### Tuning the minimum direct gap of ScSbTe2Se (single layer) by biaxial strain in its plane

Using HSE06 in VASP 6.6.1, we search for the biaxial strain in its plane that gives ScSbTe2Se (single layer) a minimum direct gap of 1.47 eV, within 0.01 eV. We took the crystal structures as relaxed beforehand with PBEsol. The settings available for the runs were -2.4, -1.2, 0, +1.2 and +2.4 %, and no others.

Our first run is at 0 %, and it comes out at 1.43 eV.

That is too low, and one run does not tell us which way to go, so a second run follows at -2.4 %. It gives 1.52 eV.

Drawing a straight line through the last two results, we expect the target at about -1.1 %. The nearest setting we can use is -1.2 %. It gives 1.47 eV.

With this result inside the tolerance, we can stop the search.